Control of density in KHf2BiO6 (Amm2) by pressure

For KHf2BiO6 (Amm2), the pressure is sought at which the density equals 9.019 g/cm³ to within 0.040 g/cm³. Each run uses r2SCAN in VASP. The available settings are limited to 0, 5, 10 and 15 GPa.

The first run, at 0 GPa, gives 8.318 g/cm³. The value so far is too low. Since pressure raises the density, the next setting is 10 GPa, which gives 8.807 g/cm³. Drawing a straight line through the last two results gives about 14.3 GPa for the target. We use 15 GPa, the nearest available setting, and obtain 9.022 g/cm³. This meets the target of 9.019 g/cm³ within the tolerance, and no further runs are needed.